For MoS2 (single layer), I want to know at which biaxial strain in its plane the minimum direct gap equals 1.66 eV to within 0.02 eV. I run VASP with PBEsol at a series of settings to find out. I can only run calculations at the following settings: 0, +1, +2 and +4 %.

My first calculation was at 0 %. The result is 1.81 eV. Since the first value, taken at one end of the available settings, was too high, the remaining candidates all lie on a single side. Next comes +1 %, and it gives 1.70 eV.

The direction was right, but the step was too short. The next run, further on at +4 %, gives 1.39 eV. The runs at +1 % and +4 % lie on either side of the target. At +2 %, between the two, I get 1.59 eV. No setting meets the tolerance. The target of 1.66 eV lies between the results for +1 % and +2 %, which are neighbours among the available settings, but neither result is close enough. The closer of the two is +1 %, at 1.70 eV. A straight line between the two results reaches the target at about +1.4 %.